### Finding the strain along [110] under uniaxial stress at which BaTiO3 (cubic perovskite) reaches a target minimum direct gap

The question here is at which strain along [110] under uniaxial stress the minimum direct gap of BaTiO3 (cubic perovskite) reaches 1.872 eV, within 0.004 eV. Calculations with PBE in FLEUR are used to answer it. All calculations start from structures relaxed earlier with PBEsol. Only the settings 0, +0.5, +1 and +1.5 % were available for the runs.

The first run, at 0 %, gives 1.927 eV. A value that is too high at an end of the range leaves just one direction to go. So the search moves to +0.5 %. This run gives 1.900 eV. Drawing a straight line through the last two results puts the target at about +1.02 %, so the next run is at +1 %, the nearest setting available. It gives 1.873 eV. Since this result is close enough to the target of 1.872 eV, the search ends.